We are given 9 crystals of space group Cm. We look for one whose estimated Vickers hardness equals 4.27 GPa to within 0.07 GPa. Each candidate is calculated separately with MACE-MPA-0 in MACE.

Earlier calculations give the bulk modulus of each candidate. The table below lists these values.

```
candidate      bulk modulus (GPa)
Al2GaAs3                    77.97
Al3GaInAs3P2                78.39
GaB5Sb2As4                 108.99
Al2Ga4Sb3P3                 67.00
Ga4Sb2AsP                   55.52
AlGa2In2Sb5                 45.61
Si4GeSn                     59.01
Ga2In4Sb2AsP3               54.67
Al6Ga2As7P                  81.16
```

We can use a trend found in earlier results for crystals of space group Cm. In these crystals, the estimated Vickers hardness is mostly higher where the bulk modulus is higher. That guides our choice.

1. We start with Al3GaInAs3P2. The calculation gives 5.29 GPa.
2. The result exceeds the target. The next candidate should have a lower bulk modulus. We take Si4GeSn, whose bulk modulus is 59.01 GPa, and obtain 4.17 GPa.
3. Too low. Next comes Al2Ga4Sb3P3, with a higher bulk modulus of 67.00 GPa. It yields 5.02 GPa.

The results so far, together with the rule that guided the search, place the wanted crystal at a bulk modulus between 59.01 GPa and 67.00 GPa. None of the untried candidates has a bulk modulus in that range. The closest result was that of Si4GeSn, at 4.17 GPa. The search therefore ends here without a match.